### Choosing the pressure that gives Ni2Si (Pnma) a wanted volume per atom

For Ni2Si (Pnma), where does the volume per atom hit 11.05 Å³, to within 0.01 Å³, as we vary the pressure? We find out with PBE in the unnamed code. Now, runs can be done at 0, 0.3, 0.7 and 1.5 GPa, but not at any other setting.

We start at 0.7 GPa, which gives 11.01 Å³.

What we have so far is too low. Physics helps here: pressure lowers the volume per atom. Following that, the next setting is 0.3 GPa, and it gives 11.03 Å³.

The linear estimate from the last two runs is about -0.10 GPa. We take 0 GPa, as close as we can get, which gives 11.05 Å³.

This lands close enough to 11.05 Å³, so we are done after three runs.